At which pressure does CoNiRuSi6 (I4mm) have a density of 5.211 g/cm³? We accept a deviation of 0.010 g/cm³. The calculations use SevenNet-0 in SevenNet. Only the settings 0, 1.5, 3, 4.5 and 6 GPa can be used for the runs.

The search starts at 0 GPa, with a result of 5.163 g/cm³. With 3 GPa we get 5.263 g/cm³. We chose this setting because the last value was too low and pressure raises the density. A linear estimate from the last two runs gives about 1.4 GPa. The nearest setting available is 1.5 GPa. There we get 5.213 g/cm³. This is within the tolerance, so the search ends.